# Search over biaxial strain in the (001) plane for the strain normal to the plane of NbRuO4 (Cmmm)

At which biaxial strain in the (001) plane does NbRuO4 (Cmmm) have a strain normal to the plane of −2.09 %? Tolerance 0.30 %. Runs use PBE in VASP. Settings are limited to -2.4, -1.2, +1.2 and +2.4 %. Other values cannot be run.

First run at −1.2 %: 1.63 %. Value too high at this point. A crystal that is stretched in a plane usually gets thinner across it, so we try +2.4 % next. The run gives −2.00 %. That is within the tolerance. We stop here.